Goal: the pressure that brings the shortest interatomic distance of YN (rock salt) to 2.23 Å, within 0.01 Å. Each run is a calculation with PBEsol in the unnamed code. For reference, the settings that can be run are -2, 0, 3, 7, 15, 30, 50, 75 and 100 GPa. Values in between cannot be computed directly.

First run: at 0 GPa, the value is 2.43 Å. The value so far is too high. Since pressure usually brings the atoms closer together, the next run moves to 7 GPa, which gives 2.40 Å. From the last two runs, a linear estimate gives 46.7 GPa. The closest setting available is 50 GPa, and it gives 2.27 Å. The straight line through the two latest points crosses the target at roughly 63.2 GPa. At 75 GPa, the nearest setting, the value is 2.23 Å. This meets the target of 2.23 Å within the tolerance, which ends the search.

Below is the full list of these runs, in the order in which they were run.

```
pressure (GPa)  shortest distance (Å)
0                                2.43
7                                2.40
50                               2.27
75                               2.23
```